Among 12 crystals that contain bismuth, we seek one whose formation energy is -1.25 eV/atom within 0.07 eV/atom, calculating candidates one by one with revPBE in SIESTA.

For each candidate the volume per atom has been computed before, and the results are set out here.

\begin{tabular}{lrr}
\hline
candidate & structure & volume per atom (Å³) \\
\hline
LaBi & rock salt & 37.8 \\
AlGa5Bi6 & Cm & 34.9 \\
BaRu2Bi2 & I4/mmm & 27.5 \\
AlBiO3 & P6\_3/mmc & 13.6 \\
Li2NbBiO6 & R3 & 12.0 \\
AuBiTeSe & R3m & 27.6 \\
ScAlBi2O6 & P4/mmm & 12.5 \\
LaBi & CsCl type & 34.7 \\
NaBiO2 & C2/c & 16.5 \\
AlRuBi2O6 & P4/mmm & 12.1 \\
LaBi & NiAs type & 39.2 \\
BiFeO3 & Pnma & 12.6 \\
\hline
\end{tabular}

Earlier results for crystals that contain bismuth show that those with a larger volume per atom mostly have a higher formation energy, and this guides the choice of candidate.

First in line is ScAlBi2O6, with a calculated formation energy of -1.92 eV/atom. To raise the result, a candidate with a larger volume per atom is needed, and BaRu2Bi2 (27.5 Å³) is calculated next, giving -0.04 eV/atom. The two most recent results, taken as lying on a straight line, indicate a volume per atom of approximately 17.8 Å³. NaBiO2, with 16.5 Å³, is closest to this and yields -1.27 eV/atom. As the value lies within the tolerance of the target, this crystal is the one sought, found after three runs.